# Which of the crystals that contain manganese has the wanted maximum lasting d-shell moment

9 crystals that contain manganese. Looking for a maximum lasting d-shell moment of 3.1 μB (within 0.1 μB). One calculation per candidate, PBEsol+DMFT in w2dynamics. Crystal structures: relaxed with r2SCAN first. The values here were calculated on those. DMFT describes the paramagnet at 600 K. The table lists the maximum instantaneous d-shell moment for each candidate. These values come from earlier calculations.

| candidate | structure | max. instantaneous moment of a d shell (μB) |
|---|---|---|
| Mn4Co8Pb3Sb | Pm-3m | 3.808 |
| Mn3GaCo4 | Cmmm | 3.516 |
| MnCd2Re5Ge4 | Cmmm | 3.344 |
| Mn3Si | Fm-3m | 2.712 |
| Mn3GaCo4 | I4_1/amd | 3.479 |
| Mn8Co4SiGe3 | P-43m | 3.578 |
| Mn5AlSi4 | P4/mmm | 2.649 |
| MnAl2 | P4/mmm | 2.269 |
| MnCuAgSnSe4 | I-4 | 4.555 |

We pick using a trend seen before in crystals that contain manganese. Those with a larger maximum instantaneous d-shell moment mostly have a larger maximum lasting d-shell moment. The trend is not assumed beyond crystals that contain manganese. Mn4Co8Pb3Sb first. Result: 3.7 μB. Too high. Next comes Mn3GaCo4 (I4_1/amd), whose maximum instantaneous d-shell moment is smaller at 3.479 μB. Its result is 3.3 μB. From the last two results, a straight line points to a maximum instantaneous d-shell moment of about 3.315 μB. Ran MnCd2Re5Ge4 (3.344 μB): 3.1 μB. The crystal we looked for is found. The search ends.